Solution: a crystal among crystals that contain gallium with a set band gap

Which of 8 crystals that contain gallium has a band gap of 0.702 eV, within 0.050 eV? The band gap is calculated with optB88-vdW in CP2K 2026.2, one candidate at a time. The crystal structures were relaxed beforehand with PBE+D3(BJ). Each candidate's mean atomic mass is already available, as the table shows.

```
candidate     structure  mean atomic mass (u)
Al2GaInTeSe3         Cm                 75.38
Ga2Au2Se3S         P3m1                100.29
Ga2TeSe             R3m                 86.50
Li2Ga2Se3S         P3m1                 52.79
Ga2In2Se3S         P3m1                 79.76
Al2GaBN4             Cm                 23.82
GaSb3Te3Se3          Cm                105.47
Ga4SeS3            P3m1                 56.76
```

For crystals that contain gallium, earlier results show that mean atomic mass and band gap mostly move in opposite directions: a higher mean atomic mass usually means a smaller band gap. The choice follows from this. For the first candidate, Ga4SeS3, the calculation gives 1.242 eV. To bring the value down, we pick a crystal whose mean atomic mass is higher: Al2GaInTeSe3, at 75.38 u. The result is 1.058 eV. The result is above the target. We therefore turn to a crystal with a higher mean atomic mass, namely Ga2TeSe (86.50 u), and obtain 0.251 eV. A straight line through the last two results puts the target at a mean atomic mass of about 80.29 u. Among the remaining candidates, Ga2In2Se3S comes nearest, with 79.76 u, and gives 0.324 eV. The search therefore ends without a match. Taken together, the results so far and the rule that guided the search place the mean atomic mass of the wanted crystal between 75.38 u and 79.76 u, yet none of the untried candidates falls in that range. The nearest value came from Al2GaInTeSe3, at 1.058 eV. This conclusion rests on four runs.